What strain along [1-100] under uniaxial stress brings the volume per atom of Si13Ge (R3m) to 20.50 Å³, within 0.02 Å³? This was settled by calculations with MACE-MPA-0, using MACE. The answer has to be looked for among -3, -2, -1 and 0 %, since runs are possible at these settings only.

A first run was made at 0 % and gave 20.61 Å³.

Because the result so far was too high and stretching a crystal usually gives it more volume, -2 % was chosen next. It gave 20.41 Å³.

A linear estimate from the last two runs puts the target at about -1.1 %, so the nearest setting available, -1 %, was used next. It gave 20.51 Å³.

The target of 20.50 Å³ is met within the tolerance, so no further runs were needed.